We sought the biaxial strain in the (0001) plane at which the in-plane stress of HfFe2 (P6_3/mmc) reaches −6.84 GPa within 0.60 GPa, using PBEsol calculations in VASP 6.6.1. Calculations are available only at the following settings: -2, -1, +1 and +2 %.

We began at −1 %, which yields −3.40 GPa. Because more stretching needs more tensile stress, a value that is too high indicates on which side the target lies. The next run was therefore made at −2 % and yielded −6.80 GPa. This lies within the tolerance of the target value, and the search therefore stops here.